# Formation energy of GaSb3Te2Se4 (Cm) as a function of share of Se replaced by S

vdW-DF-C09 calculations in SIESTA 5.4.2 locate the share of Se replaced by S that gives GaSb3Te2Se4 (Cm) a formation energy of -0.25 eV/atom, within 0.01 eV/atom. The setup permits calculations at 0, 25, 50, 75 and 100 % and at no other settings.

At 25 %, the first run yields -0.30 eV/atom. That is too low, and one run does not show which way to go, so the second run uses 75 %. It gives -0.37 eV/atom. That moves away from the target, so we switch to 0 % on the other side and get -0.26 eV/atom. This is close enough to -0.25 eV/atom to meet the tolerance, so no further runs follow.